Looking through crystals of space group P-4m2 that contain carbon for a given volume per atom

I looked for a crystal among 11 crystals of space group P-4m2 that contain carbon whose volume per atom is 8.050 Å³, allowing 0.300 Å³ either way, using LDA in SIESTA on one candidate at a time. For each candidate the table gives the known mean atomic mass.

| candidate | mean atomic mass (u) |
|---|---|
| GePbC2 | 75.96 |
| GeC3 | 27.17 |
| Si7C | 26.08 |
| MoSiC2 | 37.01 |
| SnPbC2 | 87.48 |
| Si3C | 24.07 |
| SiPbC2 | 64.83 |
| GeSn2C | 80.52 |
| Ge3C | 57.48 |
| SiC3 | 16.03 |
| Si2GeC | 35.20 |

I rely on a trend seen in earlier results for crystals of space group P-4m2 that contain carbon: those with a higher mean atomic mass mostly have a larger volume per atom.

For Si7C, the first candidate, I get 17.117 Å³.

To bring the value down I go to a lower mean atomic mass: SiC3 at 16.03 u gives 7.898 Å³.

This crystal meets the target within the tolerance, and I stopped after two runs.